**Search for the pressure that sets the transverse speed of sound of LiI (rock salt)**

This section searches for the pressure that gives LiI (rock salt) a transverse speed of sound of 2.122 km/s, with a tolerance of 0.020 km/s. All runs use PBEsol, as implemented in VASP. The available settings are limited to 0, 1.5, 3 and 6 GPa.

At 0 GPa, the first run yields 1.871 km/s. With the extreme setting already giving too low a value, only settings in one direction are left to test. Next is 1.5 GPa, with a result of 2.011 km/s. A straight line through the last two runs reaches the target at about 2.7 GPa. The nearest available setting is 3 GPa, which gives 2.122 km/s. This meets the target of 2.122 km/s within the tolerance, and no further runs are needed.